At which strain along [111] under uniaxial stress does the birefringence of Na3PS4 (I-43m) reach -0.0117, within 0.0008? I answer this question with PBEsol calculations in VASP 6.6.1. The settings at which I am able to carry out runs are 0, +1.5, +3 and +4.5 %.

I start with a run at 0 % and obtain 0.0000. My first run used a setting at the end of the range, and its value came out too high. Only settings on one side remain, so I try +1.5 % next, which gives -0.0048. From the last two runs, a straight line suggests about +3.7 %. I take +3 %, the nearest available setting, which gives -0.0120. That is close enough to the target of -0.0117, and I stop after three runs.